Among 10 crystals that contain nickel, the workflow searches for one with a net spin moment per atom of 0.67 μB within 0.04 μB. The net spin moment per atom is obtained from r2SCAN+rVV10 calculations in the unnamed code, one candidate at a time. The calculations start from structures that were relaxed earlier with PBEsol. Before the search begins, the density of states near the Fermi level of each candidate is taken from earlier calculations and listed in the table that follows.

| candidate | structure | DOS within 0.2 eV of the Fermi level (states/eV per atom) |
|---|---|---|
| Ni3Pd4 | R-3m | 0.903 |
| MnFe4Ni5 | P2/m | 0.561 |
| FeNi2 | I4/mmm | 0.626 |
| GdNi5 | P6/mmm | 0.727 |
| CoNiRu | P2_1/m | 1.038 |
| FeNi | P4/mmm | 0.552 |
| NiPd | P4/mmm | 1.256 |
| AlCoNi2 | R-3m | 0.809 |
| Co2Ni2Cu | R-3m | 0.895 |
| Co2Ni2PdPt | P3m1 | 1.006 |

Earlier results for crystals that contain nickel show that those with a higher density of states near the Fermi level mostly have a smaller net spin moment per atom. The next candidate is chosen with this in mind. The first candidate is Ni3Pd4, with a calculated net spin moment per atom of 0.57 μB. Because the value is too low, the search turns to AlCoNi2, which has a lower density of states near the Fermi level (0.809 states/eV per atom). The calculation gives 0.66 μB. This value matches 0.67 μB within the tolerance, so this crystal is the one that was looked for.